The question is which of 9 crystals that contain oxygen reaches a band gap of 7.7 eV, to within 0.2 eV. Each candidate is calculated separately with LDA, using SIESTA 5.4.2. The following table shows each candidate with its known mean atomic mass.

```
candidate,structure,mean atomic mass (u)
SiO2,Ama2,20.03
La2O3,P321,65.16
CuWO4,P-1,51.90
MgO,rock salt,20.15
SiO2,P4_32_12,20.03
BiBrO,P4/nmm,101.63
SiO2,R32,20.03
BPO4,I-4,17.63
SiO2,I-42d,20.03
```

The choice is guided by earlier results for crystals that contain oxygen. In these, the crystals with a higher mean atomic mass mostly have a smaller band gap.

Starting with BiBrO, we obtain 2.0 eV. To raise the result, we choose a lower mean atomic mass. The candidate CuWO4 (51.90 u) gives 0.0 eV. CuWO4 gives a result further from the target, although the rule of thumb suggested otherwise. Other factors besides the mean atomic mass play a role. The search continues. To raise the result, we choose a lower mean atomic mass. The candidate BPO4 (17.63 u) gives 7.8 eV. No further crystals need to be checked, because this result is within the tolerance. This crystal is the one that was looked for.